### Searching among gallium-doped crystals that contain silicon for a crystal with a target substitution energy

The substitution energy is to be calculated with PBEsol in VASP 6.6.1, one crystal at a time, until one of 10 gallium-doped crystals that contain silicon is found with a value of 0.832 eV, within 0.100 eV.

For each candidate, the table lists the distance to the site's neighbours obtained in earlier calculations.

| candidate | crystal structure | defect | mean distance to neighbours (Å) |
|---|---|---|---|
| TaSiC2 | P3m1 | Ga-doped, cell of 36 atoms | 2.06 |
| Si3Ge3C2 | P3m1 | Ga-doped, cell of 32 atoms | 2.12 |
| Zr2HfSiO8 | I-4 | Ga-doped, cell of 48 atoms | 1.85 |
| Si4GeSnN8 | Pm | Ga-doped, cell of 28 atoms | 1.87 |
| CoNiSi4 | Pmmn | Ga-doped, cell of 24 atoms | 2.55 |
| Ni2SiO4 | spinel | Ga-doped, cell of 28 atoms | 1.87 |
| CaSi | Cmcm | Ga-doped, cell of 32 atoms | 2.50 |
| TaSi5C6 | P3m1 | Ga-doped, cell of 48 atoms | 2.00 |
| ZrTiPt2Si2 | Pmn2_1 | Ga-doped, cell of 24 atoms | 2.65 |
| ZnBeSi2As4 | I-4 | Ga-doped, cell of 32 atoms | 2.45 |

For gallium-doped crystals that contain silicon, earlier results suggest that the distance to the site's neighbours and the substitution energy mostly move in opposite directions. Candidates with a larger distance to the site's neighbours are therefore expected to have a lower substitution energy.

Starting with Ga-doped ZnBeSi2As4, the calculated substitution energy is 0.690 eV.

The value is too low, so the search turns to a smaller distance to the site's neighbours: Ga-doped TaSiC2, at 2.06 Å, gives 0.796 eV.

This crystal is the one that was looked for, so the search ends here.